At which biaxial strain in the (001) plane does the effective hole mass of KInSe2 (I-42d) reach 0.659 mₑ, within 0.007 mₑ? We answer this with PBEsol+D3(BJ) calculations in SIESTA. Prior relaxation of the structures used PBE. The accessible settings are restricted to -2, -1, 0, +1 and +2 %.

A first calculation at 0 % returns 0.619 mₑ. With the result below the target and only one point available, a run at -2 % tests the direction. It returns 0.710 mₑ. The last two results, joined by a straight line, meet the target at roughly -0.9 %. At -1 %, the nearest setting, the calculation yields 0.663 mₑ. The result is close enough to the target of 0.659 mₑ, so no further runs are needed.